For Ta (bcc), the share of Ta replaced by In is to be found at which the lattice parameter a equals 3.39 Å within 0.02 Å. To this end, a series of calculations is performed in VASP 6.6.1 with PBE. Runs were possible at 0, 25, 50, 75 and 100 % only, and the discussion below is confined to these settings.

As a starting point, the calculation at 0 % gives 3.32 Å.

With the initial run placed at the end of the range and its result lying below the target, every remaining candidate setting lies on a single side. Of these, 50 % is taken next, and it gives 3.40 Å. The result agrees with the target of 3.39 Å to within the tolerance, so no further runs are required.